The aim was to find, among 14 crystals of space group P4/mmm, one whose formation energy is −1.95 eV/atom to within 0.10 eV/atom, calculating candidates one after another with MACE-MPA-0 in MACE. The candidates and their known mean atomic mass are as follows.

```
candidate   mean atomic mass (u)
Fe3Pd4Pt                    98.5
SnPbSO2                     78.0
ZrTaPb2O6                   78.3
Ba2ScNbO6                   50.9
PtRuW6                     174.9
Fe2PdPt                    103.3
Fe7Pd6Pt                    87.5
TlAgI2                     141.5
CeGa6Pd                     83.1
CoRuSn4                    105.8
Ba3ZnP2Te                   95.3
Ca3ZrTi2O9                  30.1
BaSrZrSnO6                  53.1
HfTaN2                      96.9
```

In earlier results for crystals of space group P4/mmm, the formation energy was mostly higher where the mean atomic mass was higher. The search uses this as a guide. Starting with BaSrZrSnO6, we obtain −2.85 eV/atom. Too low, so a higher mean atomic mass was needed next. ZrTaPb2O6, with a mean atomic mass of 78.3 u, yields −2.39 eV/atom. A linear estimate from the last two results points to a mean atomic mass of about 102.4 u. Among those left, Fe2PdPt (103.3 u) is closest, with a result of −0.14 eV/atom. A straight line through the last two results puts the target at a mean atomic mass of about 83.2 u. Of the remaining candidates, CeGa6Pd (83.1 u) comes nearest, and it gives −0.49 eV/atom. Taken together, the results so far and the rule guiding the search place the wanted crystal at a mean atomic mass between 78.3 u and 83.1 u, but none of the remaining untried candidates falls in that range. The closest result was that of ZrTaPb2O6, at −2.39 eV/atom, so the search ends here after four runs without a match.